A crystal with a work function of 4.4 eV, within a tolerance of 0.1 eV, is sought among 11 films with (100) faces. Calculations are performed one crystal at a time, with PBE in SIESTA.

The table below lists the mean nearest-neighbour distance of the candidates, as determined in earlier calculations.

\begin{tabular}{lrrr}
\hline
candidate & crystal structure & film & mean nearest-neighbour distance (Å) \\
\hline
Ir5S2O8(100) & – & 11 Å, S at the surface & 2.010 \\
LaPd2Ge2(100) & I4/mmm & 8.8 Å & 2.654 \\
Ti2SiGe3(100) & C2 & 6.4 Å & 2.598 \\
TaNbSe8(100) & P422 & 12.0 Å & 2.630 \\
CoCu2(100) & I4/mmm & 6.1 Å & 2.420 \\
NiIrGe2(100) & Pmn2\_1 & 3.6 Å & 2.435 \\
BaCa2Si3(100) & – & 8 Å, Ca at the surface & 2.827 \\
Ba4Sr(100) & I4/m & 10.8 Å & 4.091 \\
TaWMo(100) & Fmm2 & 7.9 Å & 2.629 \\
HfTiN(100) & Cmmm & 13.9 Å & 2.134 \\
Ru5Se2O8(100) & – & 11 Å, Se at the surface & 2.014 \\
\hline
\end{tabular}

Among films with (100) faces, a larger mean nearest-neighbour distance has mostly been found together with a smaller work function in earlier results, and the search is guided accordingly. A first calculation for TaNbSe8(100) gave a work function of 5.2 eV. As the last result is too high, BaCa2Si3(100), with a larger mean nearest-neighbour distance (2.827 Å), was calculated next and gave 2.8 eV. A straight line through the last two results put the target at a mean nearest-neighbour distance of about 2.696 Å. Of the remaining candidates, LaPd2Ge2(100) came nearest (2.654 Å) and gave 3.8 eV. The range from 2.630 Å to 2.654 Å is indicated for the mean nearest-neighbour distance of the wanted crystal by the results so far and by the rule used to guide the search. No untried candidate is found in that range, so the search is closed without a result. The closest value obtained was that of LaPd2Ge2(100), 3.8 eV.